There are 13 films with (100) faces to choose from. We look for one with an ionisation energy of 6.033 eV, within 0.100 eV, calculating one candidate at a time with HSE06@PBE in GPAW. Before these calculations, the structures were relaxed with PBE. For each candidate, the band gap is already known from previous calculations. The table below shows these values.

| candidate | crystal structure | film | band gap (eV) |
|---|---|---|---|
| Ga2SeS2(100) | Imm2 | 5.6 Å | 2.690 |
| Si4Ge(100) | C2/m | 5.6 Å, H-capped | 2.600 |
| Ga6AsP5(100) | C2 | 11.8 Å | 1.738 |
| LiAg3Cl4(100) | C2/m | 6.4 Å | 3.422 |
| Si2CN4(100) | Aea2 | 13.8 Å | 5.138 |
| Si3Ge2(100) | C2/m | 17.1 Å, H-capped | 1.454 |
| MgBe2Pb2S5(100) | C2/m | 19.3 Å | 1.019 |
| Al4GaP5(100) | I-4 | 13.1 Å | 1.494 |
| InAlN2(100) | Pna2_1 | 14.4 Å | 2.013 |
| CO2(100) | P4_12_12 | 4.1 Å | 6.926 |
| AlGa4P5(100) | Imm2 | 3.9 Å | 2.712 |
| MgSiO3(100) | C2/m | 6.3 Å | 6.594 |
| Nb2O5(100) | C2/m | 12.9 Å | 3.496 |

In earlier results for films with (100) faces, the band gap and the ionisation energy mostly rise together, so a larger band gap points to a higher ionisation energy. This rule informs the choice.

For Ga6AsP5(100), the first candidate, the calculation yields 5.657 eV.

This is too low, so a crystal with a larger band gap comes next. It is InAlN2(100), with a band gap of 2.013 eV, and it gives 6.109 eV.

The result falls within the tolerance around the target. This crystal is therefore the one looked for, found after two runs.